# Screening crystals of space group Imm2 for a target minimum direct gap

The task is to find, among 13 crystals of space group Imm2, a crystal with a minimum direct gap of 0.93 eV. The tolerance is 0.05 eV. The calculations use LDA in CP2K, one candidate at a time.

The following table gives one known value per candidate, the mean atomic mass.

| candidate | mean atomic mass (u) |
|---|---|
| AlGaInP3 | 50.74 |
| AlGa2As2P | 57.87 |
| Ga3As2P | 65.00 |
| Ca3ZnO4 | 31.20 |
| ZnCd2Se3 | 87.85 |
| AlGaInAs3 | 72.72 |
| AlB3P4 | 22.91 |
| Zn7SeS6 | 52.07 |
| SiGe2 | 57.78 |
| Al2GaSb2As | 73.69 |
| YScAlN3 | 33.81 |
| Al4GaAs5 | 55.23 |
| Si3Ge2Sn | 58.04 |

We use a rule from earlier results for crystals of space group Imm2. In these crystals, the minimum direct gap mostly falls as the mean atomic mass rises. So a higher mean atomic mass points to a smaller minimum direct gap.

The first candidate is Ga3As2P. Its minimum direct gap comes out at 0.82 eV. This is below the target. A lower mean atomic mass should help. Si3Ge2Sn has a mean atomic mass of 58.04 u, and its result is 0.32 eV. The value for Si3Ge2Sn went away from the target. This contradicts the rule of thumb. The mean atomic mass is only part of the picture. The search goes on from here. Since the result is too low, the next candidate has a lower mean atomic mass. It is YScAlN3, whose mean atomic mass is 33.81 u. The calculation gives 0.92 eV. The result lies within the tolerance. So this is the crystal sought.